The pressure is adjusted until the density of GaAlAs2 (P-4m2) lies within 0.01 g/cm³ of 4.62 g/cm³. Each run uses GFN1-xTB as implemented in tblite. Each calculation must use one of the settings 0, 1, 2 and 3 GPa. Settings outside this list are not available.

A first calculation is made at 0 GPa. It yields 4.49 g/cm³.

The value obtained so far was too low. It is known that pressure raises the density. The next run therefore used 1 GPa, on the side this points to. It gave 4.56 g/cm³.

A linear estimate from the last two results points to about 1.9 GPa. The run at 2 GPa, the closest available setting, gives 4.63 g/cm³.

This value is within the tolerance. The search ends after three runs.